**A search through crystals that contain gallium for a given bulk modulus**

One of 16 crystals that contain gallium is wanted with a bulk modulus of 63.73 GPa, within 6.00 GPa. Candidates are calculated one at a time with SevenNet-0+D3(BJ), using SevenNet. Previous calculations supply the starting point here, namely the formation energy of each candidate:

```
candidate    structure  formation energy (eV/atom)
Ga3InSe4            Cm                       -0.55
ZnGaTlO4           R3m                       -1.39
AlGaIn2Sb4         R3m                       -0.05
Al3Ga4As7           C2                       -0.37
Ga4SiSnO10        Amm2                       -1.99
Al2GaIn4P7         R3m                       -0.29
GaInTeSe           R3m                       -0.36
GaInBi2O6        P-6m2                       -1.51
AlGaIn2O6           R3                       -2.07
Sc5GaN6           C2/m                       -1.81
Al4GaSb2P3         R3m                       -0.30
AlGaIn2O6        P-6m2                       -2.11
AlGa3Sb2As2       P3m1                       -0.20
Ga5InTe6            Cm                       -0.30
Ga2In2TeSe3       P3m1                       -0.45
Ga2TeSe          P-6m2                       -0.43
```

The choice is guided by a trend seen in earlier results for crystals that contain gallium: those with a higher formation energy mostly have a lower bulk modulus.

The calculation begins with AlGa3Sb2As2 and returns 54.97 GPa. Since the value is below the target, the search moves to a crystal with a lower formation energy, namely Al4GaSb2P3 (-0.30 eV/atom), which gives 66.17 GPa. That is within the tolerance, so this crystal is the one the search was looking for, found after two runs.